Among 11 crystals that contain lead, one with a band gap of 1.184 eV, within 0.090 eV, is sought. Candidates are calculated one at a time with PBE+D3 in CP2K.

The formation energy of each candidate, known from earlier calculations, is listed below.

```json
[
  {"candidate": "Al2GePbI2", "structure": "P3m1", "formation energy (eV/atom)": -0.244},
  {"candidate": "SnPbCl6", "structure": "R3", "formation energy (eV/atom)": -1.104},
  {"candidate": "La6ZnPbC2", "structure": "P4/mmm", "formation energy (eV/atom)": -0.220},
  {"candidate": "SiPbP2", "structure": "P3m1", "formation energy (eV/atom)": 0.044},
  {"candidate": "GePb3C2", "structure": "Imm2", "formation energy (eV/atom)": 1.185},
  {"candidate": "GePb3C2", "structure": "Cm", "formation energy (eV/atom)": 1.202},
  {"candidate": "SiPbC2", "structure": "P6_3mc", "formation energy (eV/atom)": 0.857},
  {"candidate": "Ag2PbAsI", "structure": "P3m1", "formation energy (eV/atom)": -0.159},
  {"candidate": "Cs2BaPbBr6", "structure": "P4/mmm", "formation energy (eV/atom)": -1.924},
  {"candidate": "In2Pb2O5", "structure": "Ima2", "formation energy (eV/atom)": -1.274},
  {"candidate": "Cs2Pb2I3Br2Cl", "structure": "Fmmm", "formation energy (eV/atom)": -1.488}
]
```

The choice is guided by earlier results for crystals that contain lead, in which the band gap is mostly smaller where the formation energy is higher.

The search starts with La6ZnPbC2, which gives 0.000 eV. Since the result is too low, Cs2Pb2I3Br2Cl is taken next, with its lower formation energy of -1.488 eV/atom. It gives 1.302 eV. Drawn through the last two results, a straight line meets the target at a formation energy of about -1.373 eV/atom. Nearest among those left is In2Pb2O5, at -1.274 eV/atom. It yields 1.192 eV. This crystal is therefore the one sought, found after three runs.